**How biaxial strain in the (0001) plane controls the in-plane stress of Al3Ga5Se8 (P3m1)**

We look for the biaxial strain in the (0001) plane that gives Al3Ga5Se8 (P3m1) an in-plane stress of -1.265 GPa, to within 0.200 GPa. Each run is a PBE+D3(BJ) calculation in the unnamed code. Each run must use one of the listed settings. These are -2, -1, +1 and +2 %.

The first run, at +1 %, gives 1.081 GPa. Our value is too high. Because more stretching needs more tensile stress, the search moves toward -1 %. That run gives -1.173 GPa. It meets the tolerance. In total the search took two runs.